To find the strain along [010] under uniaxial stress at which the mean nearest-neighbour distance of SiGeN2O (Cm) comes to 1.7385 Å (within 0.0008 Å), I did a series of PBE calculations with GPAW. Runs are possible at -3, -1.5, 0, +1.5 and +3 % and at no setting in between.

The run at -3 % came first, with 1.7233 Å. With the current value too low, and given that stretching a crystal usually moves its atoms apart, the sensible next step was 0 %. It produced 1.7300 Å.

Going by a straight line through the last two points, about +3.8 % should hit the target. The nearest setting, +3 %, gave 1.7388 Å. With that, the target of 1.7385 Å is met within the tolerance, and the search is done.